The question is which of 12 oxygen interstitials has a defect formation energy equal to -1.9 eV to within 0.2 eV. Candidates are calculated one after another with r2SCAN, using the unnamed code.

Earlier calculations give the following values of maximum shift of a host atom for the candidates.

<table>
<tr><th>candidate</th><th>crystal structure</th><th>defect</th><th>max. shift of a host atom (Å)</th></tr>
<tr><td>TiAlIr2</td><td>P4/mmm</td><td>O interstitial, cell of 33 atoms</td><td>0.35</td></tr>
<tr><td>Si3Ge6Sn</td><td>R3m</td><td>O interstitial, cell of 31 atoms</td><td>0.44</td></tr>
<tr><td>TiAl6Mo</td><td>C2/m</td><td>O interstitial, cell of 25 atoms</td><td>0.20</td></tr>
<tr><td>PdPt</td><td>P4/mmm</td><td>O interstitial, cell of 33 atoms</td><td>0.29</td></tr>
<tr><td>W3Si5Ge</td><td>Fmm2</td><td>O interstitial, cell of 28 atoms</td><td>0.28</td></tr>
<tr><td>TaSnS2</td><td>P6_3/mmc</td><td>O interstitial, cell of 33 atoms</td><td>0.37</td></tr>
<tr><td>Ga3PO7</td><td>R3m</td><td>O interstitial, cell of 34 atoms</td><td>0.66</td></tr>
<tr><td>CdO</td><td>rock salt</td><td>O interstitial, cell of 33 atoms</td><td>0.70</td></tr>
<tr><td>ScInN2</td><td>P4/mmm</td><td>O interstitial, cell of 33 atoms</td><td>0.54</td></tr>
<tr><td>Ti3WSi8</td><td>Amm2</td><td>O interstitial, cell of 37 atoms</td><td>0.33</td></tr>
<tr><td>RbAsF6</td><td>R-3</td><td>O interstitial, cell of 25 atoms</td><td>0.91</td></tr>
<tr><td>ZnBe5O6</td><td>Cm</td><td>O interstitial, cell of 37 atoms</td><td>0.66</td></tr>
</table>

For oxygen interstitials, earlier results indicate that maximum shift of a host atom and defect formation energy mostly rise together: a larger maximum shift of a host atom goes with a higher defect formation energy. This relation is used to select candidates. The search begins with the O interstitial in W3Si5Ge, which gives 1.7 eV. The value is too high. The O interstitial in TiAl6Mo, with its smaller maximum shift of a host atom of 0.20 Å, is calculated next and yields -2.0 eV. The value lies within the tolerance around the target of -1.9 eV, so this crystal is the one sought.